The density of CaPtB2O6 (R-3) as a function of biaxial strain in the (10-10) plane

Using SCAN in VASP 6.6.1, I searched for the biaxial strain in the (10-10) plane that brings the density of CaPtB2O6 (R-3) to 5.45 g/cm³, within 0.01 g/cm³. The settings are limited to 0, +0.5, +1 and +1.5 %, so any run has to use one of them.

At 0 %, the first run gave 5.52 g/cm³. The value so far is too high. Since stretching a crystal usually lowers its density, I moved to +1 %, which gave 5.46 g/cm³. Since this lies within the tolerance, no further runs were needed. The search took two runs in total.